At which biaxial strain in the (001) plane does Hf5NbC6 (C2/m) attain a density of 11.57 g/cm³, within a tolerance of 0.03 g/cm³? Calculations with PBE in VASP are used to answer this. Calculations are available only at the following settings: -2, -1, 0, +1 and +2 %.

The search begins at 0 %, where the result is 11.90 g/cm³. At this stage the result is too high. It is known that stretching a crystal usually lowers its density. The search therefore moves to +1 %, where the calculated value is 11.72 g/cm³. From the last two points, a linear estimate puts the target at roughly +1.8 %. Using +2 %, the nearest available setting, the calculation gives 11.56 g/cm³. The deviation from 11.57 g/cm³ is within the tolerance. The search is therefore complete after three runs.